Search among 14 films with (100) faces for an ionisation energy of 5.169 eV within 0.200 eV, calculating one candidate at a time with LDA in VASP. All structures had been relaxed with PBEsol before these calculations. Each candidate already has a calculated band gap, listed below.

| candidate | crystal structure | film | band gap (eV) |
|---|---|---|---|
| Al5As4P(100) | Imm2 | 4.0 Å | 1.927 |
| Ga3AsP2(100) | I-4m2 | 3.9 Å | 1.623 |
| GaCu2BSe4(100) | I-4 | 10.8 Å | 0.251 |
| SiO2(100) | P4_12_12 | 5.0 Å | 5.543 |
| Al4GaAs5(100) | Imm2 | 6.0 Å | 0.224 |
| Si5Ge(100) | Imm2 | 5.8 Å, H-capped | 1.357 |
| LaAgSO(100) | P4/nmm | 8.1 Å | 1.167 |
| GaIn2As3(100) | I-4m2 | 4.2 Å | 1.047 |
| Si2GeC(100) | Pmn2_1 | 9.7 Å | 0.317 |
| GeO2(100) | rutile | 11.1 Å | 1.956 |
| BaIF(100) | P4/nmm | 13.8 Å | 3.674 |
| Zn3CdHgSe5(100) | Imm2 | 8.2 Å | 1.100 |
| Al2O3(100) | C2/m | 11.5 Å | 4.374 |
| GeSn2C(100) | Pmn2_1 | 3.9 Å | 0.757 |

In earlier results for films with (100) faces, the ionisation energy is mostly higher when the band gap is larger. This is used to pick candidates.

Al5As4P(100) first: 5.891 eV. The result is too high, so Zn3CdHgSe5(100) follows, its band gap smaller at 1.100 eV. Result 5.641 eV. To bring the result down, GeSn2C(100) was tried, having a smaller band gap of 0.757 eV. It gives 4.836 eV. The last two results, joined by a straight line, reach the target at a band gap of approximately 0.899 eV. The next candidate is therefore GaIn2As3(100) (1.047 eV), giving 5.241 eV. This is the crystal sought, found after four runs.